For Ta (bcc), we are looking for the biaxial strain in the (001) plane that gives a c-axis product of resistivity and mean free path of 4.04 ×10⁻¹⁶ Ω m² within 0.02 ×10⁻¹⁶ Ω m². Each run is a PBEsol calculation in the unnamed plane-wave code. Runs are only possible at -1.5, -0.75, +0.75 and +1.5 %.

At +1.5 %, the starting point, the result is 3.96 ×10⁻¹⁶ Ω m².

A value that is too low from the very end of the range narrows things down to one side. Our next run therefore used +0.75 %, and it returned 4.05 ×10⁻¹⁶ Ω m².

That result falls inside the tolerance, which completes the search.